Screening crystals that contain oxygen by band gap

The question is which of 12 crystals that contain oxygen comes within 0.10 eV of a band gap of 4.01 eV. Calculations with PBE+D3 in SIESTA check one candidate at a time. Earlier calculations supply the mean nearest-neighbour distances listed here for all candidates.

| candidate | structure | mean nearest-neighbour distance (Å) |
|---|---|---|
| CdPO3 | R3 | 1.716 |
| NaHO | Pbcm | 1.438 |
| Mg2SiO4 | Pnma | 1.777 |
| MgZnCdO3 | P3m1 | 2.017 |
| ZnCdP2O6 | R3 | 1.700 |
| CdCO3 | R-3c | 1.507 |
| SiPbO3 | cubic perovskite | 2.025 |
| KBiO2 | R-3m | 2.545 |
| ZnAl2O4 | spinel | 1.935 |
| In2Ag3BiO6 | C2/m | 2.147 |
| Pb2O3 | Cmcm | 2.293 |
| CdSnO3 | R32 | 2.149 |

The choice follows a trend seen in earlier results for crystals that contain oxygen. Those with a larger mean nearest-neighbour distance mostly have a smaller band gap.

1. The search begins with Mg2SiO4, whose band gap is 4.64 eV.
2. The result exceeds the target. We move to a larger mean nearest-neighbour distance and pick ZnAl2O4 (1.935 Å), which gives 4.03 eV.

The result matches the target of 4.01 eV within the tolerance. This is the crystal the search looks for.